At which share of Y replaced by Sc does the mean nearest-neighbour distance of YCu (CsCl type) come to 2.85 Å, within 0.01 Å? This is answered by PET-MAD-S 1.6 calculations carried out in UPET. Results can be obtained at 0, 25, 50, 75 and 100 % and at no intermediate or additional settings.

At 0 %, a value of 3.00 Å is obtained. With the end of the range already tried and found too high, the remaining settings all lay on one side. Of these, 25 % was chosen next. It gave 2.95 Å. The linear estimate based on the last two runs is 75 %. Taking the nearest available setting, 75 %, yields 2.86 Å. Since the target is reached within the tolerance, the search is complete.